**Finding the biaxial strain in the (0001) plane that gives Ga2AsP (P3m1) the density we want**

The question here is at which biaxial strain in the (0001) plane the density of Ga2AsP (P3m1) reaches 4.56 g/cm³, within 0.01 g/cm³. We'll answer it with MACE-MPA-0+D3(BJ) calculations in MACE 0.3.16. We can only run it at 0, +0.8, +1.6 and +2.4 %, so those are the settings to pick from.

We start at 0 % and get 4.71 g/cm³. So far the result is too high. The physics helps here: stretching a crystal usually lowers its density. Following that, we pick +1.6 %, which comes out at 4.60 g/cm³. From a straight line through the last two runs, the target should be around +2.18 %. We run at +2.4 %, the nearest available setting, and get 4.54 g/cm³. The target of 4.56 g/cm³ lies between the results for +1.6 % and +2.4 %, which are neighbouring settings, but neither one is within the tolerance. The closer of the two is +2.4 %, at 4.54 g/cm³. A straight line between the two results would hit the target at about +2.13 %.